## Selecting among crystals of the CsCl type by quasiparticle mass enhancement

We look among 11 crystals of the CsCl type for one with a quasiparticle mass enhancement of 1.47, to within 0.03. Each candidate is calculated separately with PBEsol+DMFT in w2dynamics 1.1.5 on the bands of Quantum ESPRESSO 7.5. The structures used here were first relaxed with PBEsol. The tabulated values were then calculated on those fixed structures. DMFT describes the paramagnet at 600 K.

From earlier calculations, the maximum lasting d-shell moment of each candidate is already known:

| candidate | max. lasting moment of a d shell (μB) |
|---|---|
| GaNi | 0.039 |
| CoW | 0.702 |
| FeSn | 0.503 |
| WMo | 0.065 |
| NbMo | 0.022 |
| AgRu | 0.474 |
| GaCo | 0.204 |
| MnAl | 1.969 |
| AlFe | 0.573 |
| TiCo | 0.428 |
| TaMo | 0.036 |

For crystals of the CsCl type, previous results indicate that the quasiparticle mass enhancement mostly rises with the maximum lasting d-shell moment: a larger maximum lasting d-shell moment tends to mean a larger quasiparticle mass enhancement. The choice of candidate follows this trend.

We start with TaMo. It gives 1.06. To bring the value up toward the target, we try a larger maximum lasting d-shell moment. TiCo, at 0.428 μB, gives 1.60. According to a straight line through the two most recent results, the target corresponds to a maximum lasting d-shell moment of about 0.334 μB. The candidate closest to this value is GaCo, with 0.204 μB, and it produces 1.49. This is close enough to the target, and the search among the candidates ends here after three runs.